Which of 10 point defects in crystals that contain tellurium has a maximum gap near the Fermi level of 0.355 eV, within 0.030 eV? I calculated the maximum gap near the Fermi level with LDA in the unnamed plane-wave code, one candidate at a time.

The following table shows, for every candidate, the distance to the site's neighbours known from earlier calculations.

```
candidate,crystal structure,defect,mean distance to neighbours (Å)
Be2Cd2HgTe5,R3m,"Cl-doped, cell of 30 atoms",2.79
GaTeCl,–,"Sn-doped, sheet, cell of 36 atoms",2.41
Al2GaInTeSe3,–,"Sn-doped, sheet, cell of 32 atoms",2.68
Zn3BeCd4Te8,Pm,"Cu-doped, cell of 32 atoms",2.53
TaAu3Te2S2,Cmm2,"Sb-doped, −0.8% biaxial strain in the (010) plane, cell of 32 atoms",2.67
PbTe,rock salt,"Bi-doped, cell of 32 atoms",3.16
GeSnSb4Te8,–,"12.5% Pb, sheet",3.13
Mg5CdTe6,C2,"Sb-doped, cell of 36 atoms",3.01
Mg2ZnCd2HgTe6,C2,25% In,2.87
BiSbTeSe2,–,"Hf-doped, sheet, cell of 35 atoms",2.76
```

I relied on a trend seen in earlier results for point defects in crystals that contain tellurium: where the distance to the site's neighbours is larger, the maximum gap near the Fermi level mostly falls. The first candidate is Sn-doped Al2GaInTeSe3, and its maximum gap near the Fermi level comes out as 1.290 eV. That is too high, so I turned next to a crystal with a larger distance to the site's neighbours: Bi-doped PbTe, whose distance to the site's neighbours is 3.16 Å. It gives 0.328 eV. So this is the crystal that the search was meant to find, reached after two runs.